**A screen of crystals of two elements for a chosen band gap**

The aim is to find, among 15 crystals of two elements, a crystal with a band gap of 2.619 eV, accepted within 0.200 eV. Each candidate is calculated separately with HSE06, using VASP 6.6.1. Before these calculations, the structures had been relaxed with a different method, LDA. The following table gives the mean atomic mass of every candidate, which is known in advance.

```
candidate    structure  mean atomic mass (u)
MgO           P4_2/mnm                    20
SnO2          P4_2/mnm                    50
ZnTe         rock salt                    96
PdP2              C2/c                    56
SbAs3              R3m                    87
ZnSe         rock salt                    72
CeTe         CsCl type                   134
TiO2          P4_2/nmc                    27
SrF2          fluorite                    42
PtAs2             C2/c                   115
CdTe         rock salt                   120
Ag2Se            Pn-3m                    98
ZnSe          wurtzite                    72
HgSe       zinc blende                   140
Nb2O5             Pmmn                    38
```

In earlier results for crystals of two elements, the band gap mostly falls as the mean atomic mass rises, so that a higher mean atomic mass goes with a smaller band gap. The candidates are chosen accordingly. Starting with HgSe, the calculated band gap is 0.000 eV. The last result falls short of the target, so Ag2Se is calculated next, with a lower mean atomic mass of 98 u. It gives 2.668 eV. This crystal is the one that was looked for, so the search ends here.